### Setting the ionisation energy of ScN (rock salt) by adjusting the thickness of a film with (001) faces

At which thickness of a film with (001) faces does the ionisation energy of ScN (rock salt) come to 3.23 eV, within 0.01 eV? This is determined here with PBE calculations carried out in SIESTA. It should be kept in mind that the runs are restricted to the settings 4.5, 6.8, 9 and 11.3 Å.

The initial run is made at 11.3 Å and gives 3.27 eV.

With the first run at an extreme setting and its value too high, all remaining choices lay on one side. Of these, 6.8 Å was taken next. Its result was 3.23 eV. The value now agrees with the target of 3.23 eV within the tolerance, and the search is complete after two runs.